Here, 12 crystals of space group R-3m are candidates for a longitudinal speed of sound of 7.29 km/s, with a tolerance of 0.20 km/s. Their longitudinal speeds of sound are calculated singly with PBEsol, run in Quantum ESPRESSO 7.5, until one fits.

The candidates are listed below together with their mean atomic mass, which is known beforehand.

| candidate | mean atomic mass (u) |
|---|---|
| Zr2CO | 52.61 |
| NaSbN2 | 43.19 |
| Sr2BrN | 67.29 |
| LiInSe2 | 69.93 |
| K4CdSb2 | 73.19 |
| KYTe2 | 95.80 |
| ScGaIn2N4 | 50.04 |
| Ba2NCl | 81.03 |
| CaSi2 | 32.08 |
| YTlTe2 | 137.12 |
| Ca2HN | 23.79 |
| NaInS2 | 50.48 |

For crystals of space group R-3m, earlier work suggests a general tendency: where the mean atomic mass is higher, the longitudinal speed of sound is mostly lower. The search makes use of this.

1. Beginning with Sr2BrN, the longitudinal speed of sound is found to be 4.39 km/s.
2. The last result lies below the target, which points to a crystal with a lower mean atomic mass. CaSi2, at 32.08 u, produces 7.29 km/s.

This crystal fulfils the requirement, and no further candidates need to be examined.